To find which of 14 films that contain gallium reaches an ionisation energy of 5.50 eV within 0.10 eV, we ran PBEsol calculations in Quantum ESPRESSO 7.5, one candidate at a time. Each candidate's band gap had been calculated earlier. These values are given below.

| candidate | crystal structure | film | band gap (eV) |
|---|---|---|---|
| GaIn4As4P(100) | I-4m2 | 6.3 Å | 0.2 |
| AlGa2In2P5(010) | Cm | 4.0 Å | 1.9 |
| AlGaInN3(100) | P2_1 | 4.9 Å | 0.8 |
| AlGa2AsP2(010) | Cm | 7.8 Å | 1.1 |
| GaSb(11-20) | wurtzite | 6.5 Å | 0.5 |
| Ga2In3SbAs4(100) | Imm2 | 8.5 Å | 0.7 |
| GaAlP2(100) | Pmn2_1 | 7.7 Å | 1.8 |
| GaP(11-20) | wurtzite | 7.7 Å | 1.7 |
| GaInAsN(11-20) | P3m1 | 5.4 Å | 0.2 |
| GaInN2(100) | Pmn2_1 | 6.7 Å | 0.9 |
| ZnGaTlO4(11-20) | R3m | 8.5 Å | 0.5 |
| MgAlGaO4(11-20) | R3m | 7.9 Å | 2.5 |
| NbGaO4(100) | C2/m | 17.9 Å | 3.4 |
| GaF3(10-10) | R-3c | 7.2 Å | 3.6 |

The choice followed earlier results for films that contain gallium, in which a larger band gap was mostly accompanied by a higher ionisation energy.

1. A first calculation for GaIn4As4P(100) gave 4.91 eV.
2. Too low. The next candidate, Ga2In3SbAs4(100), had a larger band gap of 0.7 eV and came out at 4.73 eV.
3. This went the wrong way for Ga2In3SbAs4(100), contrary to the rule of thumb. Clearly the band gap did not account for everything, and the search continued. Since the result was too low, we chose AlGa2AsP2(010), with a larger band gap (1.1 eV). Its result was 5.36 eV.
4. The result fell short of the target, so we went to GaP(11-20), whose band gap of 1.7 eV is larger. It gave 5.55 eV.

So this was the crystal in question, found after four runs.